For TaNbO5 (C2/m), the lattice parameter a depends on pressure. Which value gives 7.6317 Å, within 0.0040 Å? r2SCAN calculations in VASP decide. We may pick from 0, 2, 4 and 6 GPa. No other setting can be run.

The first run, at 0 GPa, gives 7.6814 Å. We know that pressure usually shortens the lattice parameters. The current value is too high. This points to 4 GPa as the next setting. The result is 7.6326 Å. Close enough. The target of 7.6317 Å is reached, and the search ends after two runs.